The lattice parameter a of MgS (rock salt) depends on the share of S replaced by As, and vdW-DF-cx runs in VASP are used to find where it reaches 5.2205 Å, within 0.0020 Å. The set of permitted settings is limited to 0, 3.7, 6.25 and 12.5 %.

The first run, at 0 %, gives 5.1963 Å. Only settings on one side of the first run remain, since that run sat at the end of the range and fell below the target. Running 6.25 % gives 5.2194 Å. This is within the tolerance of the target, and the search ends after two runs.